For CeO2 (fluorite), the biaxial strain in the (001) plane is varied until the volume per atom is 12.741 Å³ within 0.020 Å³. Each run is a PBEsol calculation in GPAW. The settings open to us are limited to -2.4, -1.6, -0.8 and 0 %.

A first calculation at 0 % yields 13.156 Å³. Current result too high, and stretching a crystal usually gives it more volume, so the search moves to -0.8 %. Result: 13.012 Å³. By a straight line through the last two points, the target lies at about -2.31 %. The run at -2.4 %, the closest setting available, gives 12.730 Å³. The search ends with this run, as the result lies within the tolerance.